### Matching a target effective electron mass within sheets that contain sulfur

Question: which of the 9 sheets that contain sulfur reaches an effective electron mass of 0.395 mₑ, within 0.030 mₑ? It is answered by calculating one candidate at a time with PBE in GPAW 26.7.0. All structures come from an earlier relaxation with PBEsol, a different method. The band gap of each candidate is known from earlier calculations:

```
candidate   band gap (eV)
Hf2SnS5O            1.080
HgSbSeS2            1.059
Hf2SnS6             1.016
Hf2SnS3O3           1.263
Hg2Sb2Se5S          0.723
Pb2SeSO6            3.546
Sb2Te2S             0.882
HgSbS3              1.284
HgSbSe2S            0.799
```

Earlier results for sheets that contain sulfur show that those with a larger band gap mostly have a larger effective electron mass. This guides the choice of the next candidate. The first candidate is Hf2SnS3O3, with an effective electron mass of 1.142 mₑ. To bring the value down, Hg2Sb2Se5S is taken next, since its band gap is smaller (0.723 eV). The result is 0.171 mₑ. A straight line through the last two results puts the target at a band gap of about 0.848 eV. Of the crystals left, Sb2Te2S comes nearest (0.882 eV) and gives 0.124 mₑ. Against the rule of thumb, Sb2Te2S moved the value away from the target. The band gap alone does not decide, and the search goes on. To bring the value up, Hf2SnS5O is taken next, since its band gap is larger (1.080 eV). The result is 0.394 mₑ. The search therefore ends here, after four runs, with the crystal that reaches 0.395 mₑ.